At which biaxial strain in the (11-20) plane does Sc2Ge2Te5 (P-3m1) reach an in-plane stress of -0.851 GPa, within 0.080 GPa? Runs with r2SCAN+rVV10 in VASP 6.6.1 answer this. We can compute at -1, -0.5, +0.5 and +1 %, and at no setting in between.

First run at +1 % gives 0.715 GPa.

Current result: too high. Because more stretching needs more tensile stress, +0.5 % is the setting to try next. The run gives 0.372 GPa.

Straight-line estimate: -1.28 %. Next run at -1 %, the nearest available, returns -0.845 GPa.

This is within tolerance of the target, so the search ends.